The aim is to find the biaxial strain in the (0001) plane at which CoCuAg (P3m1) has a mean nearest-neighbour distance of 2.520 Å to within 0.001 Å, using PBEsol in Quantum ESPRESSO 7.5. Only -4.5, -3, -1.5 and 0 % can be used as settings for the runs.

At 0 % the result is 2.530 Å. The value so far is too high. Since stretching a crystal usually moves its atoms apart, the next run uses −3 %, which gives 2.511 Å.

A straight line through the last two runs reaches the target at about −1.6 %. The nearest available setting is −1.5 %, which gives 2.521 Å. That meets the tolerance, and the search finishes after three runs.